Which of the films that contain phosphorus has the wanted ionisation energy

We look for a crystal among 13 films that contain phosphorus with an ionisation energy of 5.49 eV, to within 0.03 eV. Each candidate is calculated separately, using r2SCAN in the unnamed plane-wave code. We did not relax the structures with the same method: that step was done with PBEsol.

We start from the band gap of the candidates, taken from earlier calculations and collected in the table below.

| candidate | crystal structure | film | band gap (eV) |
|---|---|---|---|
| AlGa4As4P(010) | Cm | 7.9 Å | 1.321 |
| Ga5AsP4(11-20) | R3m | 7.8 Å | 1.396 |
| Al5As2P3(100) | Imm2 | 7.9 Å | 1.630 |
| AlInSbP(11-20) | R3m | 10.5 Å | 0.542 |
| Ga3SbAsP(11-20) | P3m1 | 4.1 Å | 1.744 |
| SbPO4(010) | P2_1/m | 10.9 Å | 3.970 |
| AlGa4InAs2P4(010) | Cm | 11.9 Å | 1.088 |
| In5As3P2(11-20) | R3m | 8.5 Å | 1.374 |
| AsP(11-20) | – | 9 Å, As at the surface | 0.311 |
| Ga4SbAsP2(11-20) | R3m | 6.0 Å | 0.412 |
| AlB2PN2(100) | Imm2 | 5.1 Å | 0.995 |
| GaInAsP(010) | Cm | 10.2 Å | 1.169 |
| In4As2PN(11-20) | R3m | 10.2 Å | 0.595 |

To choose the next candidate, the workflow relies on earlier results for films that contain phosphorus: in these, a larger band gap mostly comes with a higher ionisation energy.

We start with AlB2PN2(100), which gives 5.39 eV. That is too low, so the next candidate has a larger band gap: GaInAsP(010), with 1.169 eV. It gives 5.30 eV. With GaInAsP(010), the value moved away from the target instead of toward it. The band gap alone does not decide the outcome, and we continue. Since the value is too low, we pick Ga5AsP4(11-20), whose band gap is larger at 1.396 eV. The calculation gives 5.51 eV. That settles it after three runs: this crystal is the one we were looking for.